# Picking from crystals that contain zinc a crystal with the right Young's modulus

Here is the search for a Young's modulus of 91 GPa, within 2 GPa, among 8 crystals that contain zinc. The Young's modulus was calculated for one candidate at a time, with HSEsol in the unnamed plane-wave code.

Here are the mean nearest-neighbour distances of the candidates, as known from previous calculations:

```
candidate,structure,mean nearest-neighbour distance (Å)
HfZn3Ga3,R-3m,2.74
Y3ZnN,Pm-3m,2.56
MgZnGe2As4,I-4,2.44
ZnGaCuS3,Cm,2.27
HfZn3AlGa2,C2/m,2.74
HfZn3Al2Ga,C2/m,2.75
HfZn3Al3,R-3m,2.78
ZnGa2CdCu2S6,P1,2.28
```

Among crystals that contain zinc, a larger mean nearest-neighbour distance usually goes with a higher Young's modulus, at least in earlier results. That steered which candidates I picked.

The search began with HfZn3Al2Ga, giving 143 GPa.

Too high, so I moved to a crystal with a smaller mean nearest-neighbour distance, namely ZnGa2CdCu2S6 (2.28 Å), which gave 87 GPa.

Being below the target, this pointed towards a larger mean nearest-neighbour distance, so I took MgZnGe2As4 next, with a mean nearest-neighbour distance of 2.44 Å, and got 91 GPa.

So this is the crystal in question, and the search ended after three runs.